**Memo: biaxial strain in the (010) plane needed to reach a target band gap for Ga2O3 (C2/m)**

Question: at which biaxial strain in the (010) plane does the band gap of Ga2O3 (C2/m) reach 2.10 eV, within 0.02 eV? Calculations with PBEsol in VASP are used to answer it. Only the following settings can be checked: 0, +1, +2 and +3 %.

At 0 %, the starting point, the result is 2.21 eV.

Run one was made at the end of the range and returned too high a value. That leaves settings on one side only. +1 % comes next and gives 2.09 eV.

Since this is within tolerance, the search ends after two runs.

An exact value of 2.10 eV would correspond to roughly +0.92 %, interpolated between runs.